The question is which of 15 crystals that contain germanium has a minimum direct gap of 0.37 eV, within 0.07 eV. The minimum direct gap is calculated for one candidate at a time with LDA in FLEUR. Relaxation of the structures was done separately, with PBE. The table gives the known mean atomic mass for every candidate.

```
candidate    structure  mean atomic mass (u)
SiGe              Pmm2                  50.4
Ge2PbTe3         P-3m1                 122.5
ZnGeAsP     I2_12_12_1                  61.0
Si5Ge            I-4m2                  35.5
GeSnN2             R3m                  54.8
SiGe5N8           R-3m                  35.9
GeO2            rutile                  34.9
SiGe              R-3m                  50.4
MgGeSn2O6           R3                  43.0
Ge2SnTe3         P-3m1                 107.8
Si4GeC5             Cm                  24.5
Si3Ge            P-4m2                  39.2
SiGe       zinc blende                  50.4
ZnGeN2          Pna2_1                  41.5
Ge2TeSe           R-3m                  88.0
```

The choice of candidate follows a rule for crystals that contain germanium. In earlier results, a higher mean atomic mass mostly came with a smaller minimum direct gap. First, SiGe (Pmm2) is calculated. It gives 0.49 eV. The target is lower. Hence ZnGeAsP is tried, whose mean atomic mass is higher at 61.0 u. Its value is 0.37 eV. This result meets the target of 0.37 eV. The search ends with this crystal.